This section records a search among 10 crystals of space group I-42m for one with a band gap of 1.246 eV, with a tolerance of 0.100 eV. Candidates are calculated one after another with revPBE using SIESTA. The structures used had previously been relaxed with PBE. The table below gives the known mean atomic mass of each candidate.

| candidate | mean atomic mass (u) |
|---|---|
| ZrHf2TiO8 | 52.0 |
| SrZr2PbO6 | 57.3 |
| Si7Ge | 33.7 |
| ZrHf3O8 | 62.9 |
| ZrSn3O8 | 47.9 |
| SrSn2PbO6 | 62.8 |
| SrTi2PbO6 | 48.7 |
| SrHf2PbO6 | 74.8 |
| SrNb2PbO6 | 57.7 |
| ZrHf2SnO8 | 57.9 |

Earlier results for crystals of space group I-42m show that those with a higher mean atomic mass mostly have a larger band gap. This trend, which holds for crystals of space group I-42m, guides the choice of candidates.

The first calculation, for SrNb2PbO6, yields 0.000 eV. Too low, so the search moves to a higher mean atomic mass. SrSn2PbO6, at 62.8 u, yields 1.276 eV. This crystal matches the target within the tolerance and is the one sought.